# Finding the share of Co replaced by Ni that gives MnAlCoSi (F-43m) the wanted lattice parameter a

To find out at which share of Co replaced by Ni the lattice parameter a of MnAlCoSi (F-43m) equals 5.662 Å within 0.001 Å, a series of PET-OMat-S runs was made in UPET 0.3.1. The available runs cover 0, 25, 50, 75 and 100 %, and nothing in between or beyond.

The search begins at 25 %, with a result of 5.638 Å. The target is higher than that, but one point isn't enough to know which way to go. A run at 0 % gives 5.633 Å.

The last step went the wrong way, so the next run is on the other side, at 50 %. It gives 5.644 Å. Since the last step helped but not enough, we push on to 100 %, which gives 5.662 Å. Done: 100 % gives 5.662 Å, which meets the target of 5.662 Å. In all, the search needed four runs.